A worked example: the band gap of GaAs (wurtzite) as a function of the thickness of a film with (10-10) faces

Using PBE in GPAW, we will search for the thickness of a film with (10-10) faces at which the band gap of GaAs (wurtzite) comes to 0.87 eV, allowing a deviation of 0.05 eV. For this question, the allowed settings are 3.5, 7, 10.6 and 14.1 Å. A run at any other setting is not possible.

Our first try is at 7 Å, and it gives 1.10 eV. This value is above the target, and one point alone does not show the direction to move. A second run at 14.1 Å gives 0.70 eV. Since the results at 7 Å and 14.1 Å fall on either side of the target, 10.6 Å is a sensible next step. It gives 0.87 eV. Here the result matches the target of 0.87 eV within the tolerance, and the search ends.